### Finding the biaxial strain in the (001) plane that gives GaN (zinc blende) a chosen band gap

Which biaxial strain in the (001) plane gives GaN (zinc blende) a band gap of 2.59 eV, within 0.02 eV? To find out, we calculate the band gap with G0W0@PBE in VASP 6.6.1 at several settings. We did not relax the structures with the same method: that step had already been done with PBEsol. Only the settings 0, +0.8, +1.6 and +2.4 % are open to calculation, and no values in between can be tried.

The first run, at 0 %, gives 2.92 eV. Starting at an end of the range gave a value that was too high. That leaves a single direction to search in, and the next choice is +1.6 %. It yields 2.70 eV. The last two points, joined by a straight line, reach the target at about +2.40 %. At +2.4 %, the nearest setting, the result is 2.59 eV. This result lies within the tolerance, which completes the search.